Identifying a crystal with a prescribed minimum direct gap among crystals of space group C2

The goal was to identify which of 12 crystals of space group C2 has a minimum direct gap of 4.05 eV to within 0.20 eV. For this purpose, the minimum direct gap was calculated with PBEsol in VASP, one candidate after another. For each candidate, the formation energy obtained in earlier calculations is given in the table below.

```
candidate    formation energy (eV/atom)
Si5Sn7                             0.12
HfMoO5                            -2.65
Tl3Cu5O4                          -0.45
Li6HS2I                           -1.04
HfSnSe2S2                         -0.65
HfTi2O6                           -3.12
Mg2Cd2Te3Se                       -0.66
Al2In5N7                          -0.42
Li2In2Te3S                        -0.66
YAlSi2O7                          -3.14
K2GePbO4                          -1.62
Hf2SiGeO8                         -2.82
```

Earlier results for crystals of space group C2 link a higher formation energy to a smaller minimum direct gap in most cases, and this tendency served as a guide in choosing among them.

We began with HfMoO5, for which the calculation yields 1.95 eV. The value falls short of the target, and we therefore selected YAlSi2O7, whose formation energy of -3.14 eV/atom is lower. Its calculation gives 4.86 eV. Going by a linear estimate through the last two results, the target lies at a formation energy near -3.00 eV/atom. Among the remaining crystals, HfTi2O6 is closest with -3.12 eV/atom, and it gives 3.91 eV. With agreement within the tolerance, this crystal is the one sought, found after three runs.